The task: find the biaxial strain in the (0001) plane at which Ba3BPO3 (P6_3/mmc) has a minimum direct gap of 1.56 eV, give or take 0.01 eV. Calculations with PBEsol, run in VASP, will answer it. For this question, the allowed settings are -1, 0, +1 and +2 %. A run at any other setting is not possible.

The first calculation, at 0 %, gives 1.66 eV. Since the result is too high and a single run cannot show the direction, we try +1 % next, which gives 1.61 eV. Next, we draw a straight line through the last two points. It meets the target near +2.0 %, so we run at +2 %, the closest setting, and get 1.56 eV. That is within the tolerance of the target, so the search is finished.